At what shear strain between [010] and [100] does the effective hole mass of TaNbO5 (P2_1/m) come to 2.27 mₑ, within a tolerance of 0.01 mₑ? Calculations with PBEsol in SIESTA 5.4.2 are used to find out. All structures were first relaxed with PBE, and the properties were then calculated on those geometries. Calculations for this entry are available only at 0, +1.12, +2.25 and +3.38 %.

The search begins at 0 %, where the result is 2.38 mₑ. Too high at the extreme setting, so the next run moves inward. At +1.12 % the result is 2.31 mₑ.

A straight line through the last two runs reaches the target at about +1.8 %. The nearest available setting is +2.25 %, which gives 2.29 mₑ. A linear estimate from the last two results puts the target near +3.4 %, so the next run is at +3.38 %, the closest setting available, and gives 2.27 mₑ. With this the result falls inside the tolerance, so no further runs are needed.